## Tuning the density of Zn3CdTe2Se2 (Pm) by pressure

To find the pressure that gives Zn3CdTe2Se2 (Pm) a density of 5.728 g/cm³ (within 0.008 g/cm³), we ran a series of PBEsol calculations in ABINIT 10.8.3. Keep in mind that the calculations are available at 0, 0.5, 1 and 1.5 GPa and at no other settings.

We start at 0 GPa. This gives 5.678 g/cm³. At this point the result is too low. It is known that pressure raises the density. Following that, the next run uses 0.5 GPa, and the value there is 5.728 g/cm³. This is acceptably close to the target of 5.728 g/cm³, so the search is complete.